I ran PBEsol in the unnamed plane-wave code to find the pressure at which Cs2LiSbI6 (Fm-3m) reaches a band gap of 1.521 eV. The tolerance was 0.010 eV. The runs are limited to 0, 1.5, 3 and 6 GPa.

Starting at 0 GPa, I got 1.658 eV.
Since the first run already used a setting at the end of the range, there was nowhere to go but back. Its value had been too high. I moved to 3 GPa. That run gives 1.522 eV.
That result meets the target within the tolerance. No further runs are needed.